Our target is a Fermi velocity of 15.9 ×10⁵ m/s, with a tolerance of 0.2 ×10⁵ m/s. The candidates are 11 crystals of space group Cmmm. We compute their Fermi velocities one by one with PBEsol in VASP 6.6.1.

Earlier calculations provide one number per candidate, the mean nearest-neighbour distance. The table shows them.

```
candidate  mean nearest-neighbour distance (Å)
Ni2PdPt                                   2.60
FeAg                                      2.61
FeRu                                      2.52
HfTa                                      2.91
Ni3Cu                                     2.46
NbW                                       2.77
TaMn                                      2.54
HfTiC2                                    2.17
CuPd3                                     2.68
Te                                        3.14
Nb3Cu                                     2.69
```

For crystals of space group Cmmm, earlier results link the mean nearest-neighbour distance to the Fermi velocity. A larger mean nearest-neighbour distance mostly comes with a higher Fermi velocity. The search follows this trend.

Step 1: calculate NbW. The result is 7.7 ×10⁵ m/s. The last result lies below the target. We pick Te, since its mean nearest-neighbour distance of 3.14 Å is larger. Its result is 16.0 ×10⁵ m/s. This lies within the tolerance. The search therefore stops at this crystal.